For ZrHfTiTe6 (P3m1), the mean nearest-neighbour distance should reach 2.832 Å, give or take 0.001 Å. The setting varied is the biaxial strain in the (0001) plane, and each run uses PBE+D3(BJ) in VASP 6.6.1. Runs are available only at the following settings: -1.5, -0.75, 0, +0.75 and +1.5 %.

Starting at 0 %, the calculation gives 2.836 Å.

The value so far is too high. Since stretching a crystal usually moves its atoms apart, the next setting to try is -1.5 %, and it gives 2.827 Å.

From a straight line through the two latest results, the target should be reached at roughly -0.67 %. At -0.75 %, the nearest setting available, the result is 2.832 Å.

That falls within the tolerance, which completes the search in three runs.